Calculations with r2SCAN+D3(BJ), carried out in VASP, are used to find the pressure at which TeI2 (rutile) has a lattice parameter c of 4.0538 Å, to within 0.0070 Å. At settings other than 0, 0.5, 1 and 2 GPa, no runs could be done.

The first run, at 0 GPa, gives 4.0940 Å.

The current result is too high, and pressure usually shortens the lattice parameters. This fixes the side on which the next setting is chosen. At 0.5 GPa the calculation gives 4.0525 Å.

At 0.5 GPa the value is 4.0525 Å, which satisfies the target. In all, two runs were required.